Among 10 crystals of space group R-3m, a crystal is sought with a mean nearest-neighbour distance of 3.1737 Å, within a tolerance of 0.0400 Å. The mean nearest-neighbour distance of each candidate is calculated in turn with PBEsol, using Quantum ESPRESSO.

For each candidate, the mean atomic mass is already available and is listed below.

```
candidate	mean atomic mass (u)
Al3Co2	39.76
Si5GeN8	23.22
TiCr4C5	31.59
La4HfTi3O14	50.08
TiNiSi4	36.48
Al4NiRu	44.62
Bi3Sb2Te5	150.85
RbIrS2	85.45
K5Br2Cl3	46.16
NaAs3	61.94
```

Previous results for crystals of space group R-3m indicate that the mean nearest-neighbour distance is mostly larger where the mean atomic mass is higher. This relation informs the selection.

1. The first calculation, for NaAs3, gives a mean nearest-neighbour distance of 2.4466 Å.
2. Since the value falls short of the target, the next candidate should have a higher mean atomic mass. The choice falls on Bi3Sb2Te5 (150.85 u), which gives 3.1574 Å.

This crystal is therefore the one sought, and the search ends.